Which of 9 crystals that contain gallium has a minimum direct gap of 2.212 eV, within 0.070 eV? We calculate the minimum direct gap one candidate at a time with r2SCAN+D3(BJ) in the unnamed code.

The table below lists the formation energy for every candidate, taken from earlier calculations.

```
candidate,structure,formation energy (eV/atom)
Al3Ga2InN6,P31m,-1.0564
GaTlSeS,P-6m2,-0.4614
Ga3InSe4,P3m1,-0.6586
InGaZnO4,R3m,-1.9078
Ga5AsP4,Imm2,-0.5038
ZnGaIn3CdO8,R3m,-1.7785
YGa3O6,R3,-2.5097
YGaIn2N4,Cm,-0.6029
YScGaN3,P3m1,-1.4285
```

Among crystals that contain gallium, a higher formation energy has mostly gone with a smaller minimum direct gap in earlier results, which helps us decide what to try. The search begins with YGa3O6, which gives 3.955 eV. Too high. We move to YScGaN3, whose formation energy is higher at -1.4285 eV/atom, and get 2.185 eV. This is close enough, so the search ends with this crystal after two runs.